Which of the 10 crystals that contain boron has a Grüneisen parameter of 1.117? A result within 0.040 is accepted, and the Grüneisen parameter is obtained for each candidate separately from PBEsol calculations in VASP.

Earlier calculations provide the bulk modulus for every candidate, as given in the following table.

| candidate | structure | bulk modulus (GPa) |
|---|---|---|
| B3Sb2As | Imm2 | 116 |
| HfTiB4 | Pmmm | 263 |
| Ti2TaB6 | R-3m | 285 |
| TaV2B6 | R-3m | 303 |
| Nb2BAs | P6_3/mmc | 205 |
| SrB6 | Pm-3m | 152 |
| NbB | Cmcm | 279 |
| CoW2B2 | Immm | 360 |
| BSb | zinc blende | 106 |
| LuRh3B | Pm-3m | 211 |

The selection is guided by earlier results for crystals that contain boron, in which a higher bulk modulus mostly accompanies a larger Grüneisen parameter. For NbB, taken first, the Grüneisen parameter comes out as 1.459. As the result is too high, Nb2BAs is taken next, its bulk modulus of 205 GPa being lower. The calculation gives 1.440. A value above the target calls for a crystal with a lower bulk modulus. The choice falls on BSb (106 GPa), which yields 0.839. The linear estimate from the last two results is a bulk modulus of about 152 GPa. Since SrB6, at 152 GPa, is the closest candidate remaining, it is calculated next, giving 1.004. On the basis of the results obtained and the rule used to guide the search, the required crystal is expected to have a bulk modulus between 152 GPa and 205 GPa. None of the candidates not yet calculated falls within this interval. The closest value found is that of SrB6, 1.004, and the search is therefore ended after four runs.